# Strain along [010] under uniaxial stress required for a target uniaxial stress in B2PN (Cm)

This search looks for the strain along [010] under uniaxial stress that gives B2PN (Cm) a uniaxial stress of -7.6 GPa, with a tolerance of 0.7 GPa. All runs use GFN1-xTB in tblite. Runs are available only at -1.5, -0.75, +0.75 and +1.5 %.

The run at +1.5 % comes first and gives 7.3 GPa. It is known that more stretching needs more tensile stress. The value so far being too high, +0.75 % was chosen next and gave 3.5 GPa. A linear estimate points to roughly -1.44 %, so the next run is at the nearest setting, -1.5 %. It gives -7.5 GPa. The target of -7.6 GPa is met within the tolerance, and the search is complete.